The question here is at which share of In replaced by Al the transverse speed of sound of In4Sb3As (P-43m) reaches 2.042 km/s, within 0.030 km/s. I answered it with MACE-MPA-0 calculations in MACE 0.3.16. We were limited to runs at 0, 25, 50, 75 and 100 %.

The first calculation is at 75 %. The result is 2.304 km/s. The result is above the target. With only one run, the direction is not yet known. A second run at 25 % gives 1.929 km/s.

The last two runs define a straight line. This line reaches the target at roughly 40 %. The run at the nearest setting, 50 %, gives 2.103 km/s. The settings 25 % and 50 % are neighbours. The target of 2.042 km/s lies between their results. Neither result is within the tolerance. The closest one is 50 %, with 2.103 km/s. A straight line between the two results reaches the target at about 41 %.

Here are all the runs in the order they were carried out.

```
share replaced (%),transverse speed of sound (km/s)
75,2.304
25,1.929
50,2.103
```